Let's search 11 crystals that contain germanium for one whose maximum zone-centre phonon frequency without LO shift comes to 533 cm⁻¹, within 4 cm⁻¹, calculating one candidate at a time with Tersoff in LAMMPS 22 Jul 2025.

So we start from what earlier calculations give for the mean nearest-neighbour distance of each candidate:

| candidate | structure | mean nearest-neighbour distance (Å) |
|---|---|---|
| SiGe2 | Imm2 | 2.407 |
| SiGe | Pmna | 2.382 |
| Si3Ge | Pmn2_1 | 2.363 |
| SiGe11 | Cm | 2.432 |
| Si2Ge | I-4m2 | 2.377 |
| Si7Ge | P-43m | 2.359 |
| Si2Ge | Imma | 2.370 |
| Si5Ge3 | Amm2 | 2.373 |
| Si9Ge | I-4 | 2.357 |
| Si2Ge | P3m1 | 2.374 |
| SiGe | Ama2 | 2.379 |

Because earlier results for crystals that contain germanium show a larger mean nearest-neighbour distance mostly paired with a lower maximum zone-centre phonon frequency without LO shift, the mean nearest-neighbour distance guides which candidate to try. The search opens with Si5Ge3, with a maximum zone-centre phonon frequency without LO shift of 516 cm⁻¹. Below the target. Next is Si3Ge, whose mean nearest-neighbour distance is smaller at 2.363 Å, giving 524 cm⁻¹. The result lies below the target. The next candidate therefore has a smaller mean nearest-neighbour distance, namely Si9Ge at 2.357 Å, and gives 532 cm⁻¹. This is the crystal that meets 533 cm⁻¹, and we stop.